At which pressure does the change in volume per atom of Mg2AlTlCl8 (Cmmm) equal -8.701 %, within 0.100 %? The question is answered by PBEsol calculations in VASP. Runs are restricted to the settings 0.5, 1, 1.5 and 2 GPa.

The search begins at 1.5 GPa, where the result is -9.649 %. With the value too low and the trend unknown, the next run is placed at 1 GPa, giving -8.688 %. This result lies within the tolerance, and the search ended. By interpolation between the calculated points, the setting for exactly -8.701 % is about 1.007 GPa.